Of 15 sulfur-doped crystals that contain nitrogen, which reaches a substitution energy of 1.4 eV, within 0.2 eV? Calculations with PBE in Quantum ESPRESSO answer this, one candidate at a time. Earlier calculations give the distance to the site's neighbours for each candidate, as follows.

| candidate | crystal structure | defect | mean distance to neighbours (Å) |
|---|---|---|---|
| Ge3N4 | P6_3/m | S-doped, cell of 28 atoms | 2.27 |
| ZnGeN2 | R3m | S-doped, cell of 28 atoms | 2.36 |
| Ga2PN | P-4m2 | S-doped, cell of 32 atoms | 2.47 |
| Ta2NbN3 | P-6m2 | S-doped, cell of 24 atoms | 2.35 |
| Zr4CN3 | Cmmm | S-doped, cell of 32 atoms | 2.49 |
| Sc2InN3 | P-3m1 | S-doped, cell of 24 atoms | 2.48 |
| YScAlN3 | P3m1 | S-doped, cell of 24 atoms | 2.42 |
| Si5GeN8 | Pm | S-doped, cell of 28 atoms | 2.18 |
| Ca2NCl | P-3m1 | S-doped, cell of 36 atoms | 2.69 |
| AlGa2In3N6 | Cm | S-doped, cell of 36 atoms | 2.37 |
| Si2N2O | Cmc2_1 | S-doped, cell of 30 atoms | 2.24 |
| TaW2N3 | P-6m2 | S-doped, cell of 24 atoms | 2.36 |
| Hf3TiC2N2 | P4mm | S-doped, cell of 32 atoms | 2.48 |
| Al2PN | R-3m | S-doped, cell of 28 atoms | 2.46 |
| Ti2NbN3 | P-3m1 | S-doped, cell of 24 atoms | 2.37 |

Among sulfur-doped crystals that contain nitrogen, those with a larger distance to the site's neighbours have mostly had a lower substitution energy in earlier results, and the search uses this. The search starts with S-doped Ca2NCl, which gives -0.6 eV. The value falls short of the target, so the next candidate has a smaller distance to the site's neighbours. S-doped Sc2InN3, at 2.48 Å, gives 1.4 eV. This meets the target within the tolerance, so the search ends here with this crystal.